Tuning the effective hole mass of AlCuI3Br (Cm) by pressure

This search varies the pressure for AlCuI3Br (Cm). The target is an effective hole mass of 0.766 mₑ, give or take 0.004 mₑ. The calculations use LDA in CP2K 2026.2. Calculations can be done for 0, 0.5, 1 and 1.5 GPa and for no other setting.

At 0 GPa, the first run yields 0.800 mₑ. The first run sat at the edge of the available settings. Its value came out too high. All remaining candidates lie on one side, and 1 GPa is next. It yields 0.739 mₑ. A linear estimate from the last two runs points to about 0.56 GPa. We run at 0.5 GPa, the closest setting available. The result is 0.767 mₑ. This falls within the tolerance of the target value, 0.766 mₑ. The search ends after three runs.

The following table collects every run, in order of execution.

```
pressure (GPa)  hole mass (mₑ)
0                        0.800
1                        0.739
0.5                      0.767
```